Finding the biaxial strain in the (0001) plane at which Ti4ZnPbN2 (P-6m2) reaches a chosen volume per atom

Our question concerns Ti4ZnPbN2 (P-6m2): what biaxial strain in the (0001) plane brings its volume per atom to 13.96 Å³, give or take 0.02 Å³? To find out, we run r2SCAN calculations in the unnamed plane-wave code. You are limited to the settings -0.8, 0, +0.8 and +1.6 %, and no runs can be made at values in between.

At 0 %, where we start, the calculation gives 14.03 Å³. Our current result is too high, and we know that stretching a crystal usually gives it more volume. This tells us which side of the range to search, and the next run, with −0.8 %, gives 13.91 Å³. At this point the search stops without success: the settings −0.8 % and 0 % are adjacent, their results bracket the target of 13.96 Å³, and both lie outside the tolerance. The nearest result belongs to −0.8 % and is 13.91 Å³. A straight line through the two points crosses the target near −0.47 %.